Calculations with PET-OMat-S in UPET determine the biaxial strain in its plane at which the film height of Ga2AgSbS5 (single layer) comes to 12.74 Å, within 0.02 Å. Runs can be performed at -1, 0, +1 and +2 % and at no other setting.

The search begins at +1 %, giving 12.63 Å. This is too low, and one run does not show which way to go, so a second run follows at -1 %. It gives 12.87 Å. By a straight line through the last two results, the target lies at about +0.1 %. Run at the nearest setting, 0 %: 12.75 Å. The target 12.74 Å is met within the tolerance, which ends the search after three runs.